We want to know the biaxial strain in the (100) plane at which ZrSnSe4 (P2/m) has a strain normal to the plane of 3.40 %, to within 0.30 %. The runs below were done with PBE+D3(BJ) in VASP. Keep in mind that runs exist for -3, -1.5, +1.5 and +3 % only.

At -1.5 %, the first run gives 1.48 %.

At this point the result is too low. It is known that a crystal that is stretched in a plane usually gets thinner across it. The search therefore continues with -3 %, and the value becomes 3.35 %.

This is within the tolerance, so the search stops here.